Let us find, among 9 crystals of space group I-4m2, one whose minimum direct gap is 1.6 eV within 0.1 eV. We calculate the candidates one by one with PBE in VASP 6.6.1. Here is the volume per atom of each candidate, taken from earlier calculations.

| candidate | volume per atom (Å³) |
|---|---|
| Al2Ga3Sb5 | 30.11 |
| Al2GaSbAs2 | 25.77 |
| Ga2InAsP2 | 23.62 |
| B3PN2 | 7.72 |
| Cd5TeSe4 | 31.04 |
| YTaSi2O8 | 11.29 |
| NbGaO4 | 12.76 |
| YSc2GaN4 | 12.13 |
| Al5As4P | 22.98 |

Among crystals of space group I-4m2, a larger volume per atom has mostly gone with a smaller minimum direct gap in earlier results, which tells us where to look. First up is Al2Ga3Sb5, with a result of 0.2 eV. Being below the target, the result points to a smaller volume per atom. For Al5As4P (volume per atom 22.98 Å³), the calculation gave 1.6 eV. This crystal fits the target, and the search is done.